Which of 16 sheets that contain tellurium has an effective electron mass of 0.38 mₑ, within 0.02 mₑ? We calculated the effective electron mass with r2SCAN+D3(BJ) in the unnamed plane-wave code, one candidate at a time. We list below the minimum direct gap of each candidate. The values come from earlier calculations.

```
candidate            form  minimum direct gap (eV)
TiGeTe6      single layer                      0.6
Bi3SbTe3Se3  single layer                      1.4
SiBiTe3      single layer                      2.0
Sb6Te4Se4S       2 layers                      0.6
As2Te2S          2 layers                      1.0
ThTe3            2 layers                      0.9
Ga2TeSe      single layer                      1.7
InTe             3 layers                      1.2
CdMoTeO6     single layer                      3.7
Sb2Te3       single layer                      1.1
Mo3TeSeS4    single layer                      1.6
Bi3SbTe6         2 layers                      0.8
ZrHf2Te2S4       2 layers                      1.2
YSiTe3       single layer                      1.5
GeBiTe3      single layer                      1.7
Bi2Sb2Te5Se      2 layers                      0.7
```

For sheets that contain tellurium, earlier results show that the effective electron mass is mostly larger where the minimum direct gap is larger. The search made use of this.

The first candidate is Bi3SbTe6. Its effective electron mass is 0.11 mₑ. The result falls short of the target. Mo3TeSeS4, with its larger minimum direct gap of 1.6 eV, gives 0.52 mₑ. The linear estimate for the minimum direct gap is 1.3 eV. Among those left, Bi3SbTe3Se3 is closest, at 1.4 eV. Its value is 0.12 mₑ. A linear estimate places the target near a minimum direct gap of 1.5 eV. The closest remaining candidate is YSiTe3, with 1.5 eV, which gives 0.39 mₑ. The result lies within the tolerance. This crystal is the one sought for a target of 0.38 mₑ, found after four runs.